Setting biaxial strain in the (001) plane so that La3NbO7 (Cmcm) has the wanted density

The aim is to find the biaxial strain in the (001) plane at which La3NbO7 (Cmcm) has a density of 5.92 g/cm³, to within 0.01 g/cm³. The runs use PBE in GPAW 26.7.0. We can only run the calculations at 0, +1, +2 and +3 %.

The search opens with a run at 0 %, which gives 6.17 g/cm³. The current value is too high. From physics, stretching a crystal usually lowers its density. That points us to +1 %, and the run gives 6.09 g/cm³.

Following a straight line through the two latest results, the target should lie near +3.1 %. The run at +3 %, the nearest setting, gives 5.92 g/cm³. The result matches the target within the tolerance, so we stop here.